Objective: find the biaxial strain in the (001) plane at which the mean nearest-neighbour distance of Al4Co2RhRu (I4/mmm) reaches 2.4915 Å, within 0.0020 Å. Method: PBEsol calculations in the unnamed code. Runs are available only at the following settings: -1.5, -0.75, 0, +0.75 and +1.5 %.

The first run, at -1.5 %, gives 2.4818 Å. Status: too low. Because stretching a crystal usually moves its atoms apart, the search moves to -0.75 %, which yields 2.4910 Å. The target of 2.4915 Å is met within tolerance, and the search stops here.